# Screening crystals of the Cu3Au type by entropy at 298 K

The task is to find, among 12 crystals of the Cu3Au type, a crystal whose entropy at 298 K is 42 J/(K·mol of atoms) within 1 J/(K·mol of atoms). The calculations use PBEsol in Quantum ESPRESSO. They are done one candidate at a time.

The table gives the known mean atomic mass of each candidate:

```
candidate  mean atomic mass (u)
Ag3Au                    130.15
Pd3Sn                    109.49
ScIn3                     97.35
CdAu3                    175.83
SnPb3                    185.08
LaIn3                    120.84
InAu3                    176.43
YIn3                     108.34
PtIr3                    192.94
Cu3Pd                     74.26
YPb3                     177.63
ScGa3                     63.53
```

Among crystals of the Cu3Au type, a higher mean atomic mass mostly goes with a higher entropy at 298 K. Earlier results show this. It guides which candidate to try next.

The search begins with YIn3, which gives 44 J/(K·mol of atoms).

Too high. The next choice is Cu3Pd, whose mean atomic mass is lower, at 74.26 u. Its result is 32 J/(K·mol of atoms).

The linear estimate from the last two results is a mean atomic mass of about 102.66 u. Among the remaining candidates, ScIn3 is nearest, with 97.35 u. The result is 42 J/(K·mol of atoms).

That crystal meets the target of 42 J/(K·mol of atoms). The search ends after three runs.